**Finding the strain along [001] under uniaxial stress that gives Al2In3AsP2N2 (Pm) the wanted volume per atom**

At what strain along [001] under uniaxial stress does the volume per atom of Al2In3AsP2N2 (Pm) come to 19.366 Å³ (within 0.010 Å³)? To find out, we ran SG4 calculations in VASP. Runs can only be done at the following settings: 0, +1, +2 and +3 %.

At 0 %, the first calculation gives 19.206 Å³. Given that stretching a crystal usually gives it more volume, and with the last value too low, the search moves on to +1 %. That run gives 19.290 Å³.

From a straight line through the last two points, the target should be at roughly +1.9 %. At +2 %, the nearest setting, we get 19.365 Å³. The target of 19.366 Å³ is met within the tolerance, and the search ends here.

Here are all the runs described above, in the order we did them:

```json
[
  {"strain (%)": 0, "volume per atom (Å³)": 19.206},
  {"strain (%)": 1, "volume per atom (Å³)": 19.290},
  {"strain (%)": 2, "volume per atom (Å³)": 19.365}
]
```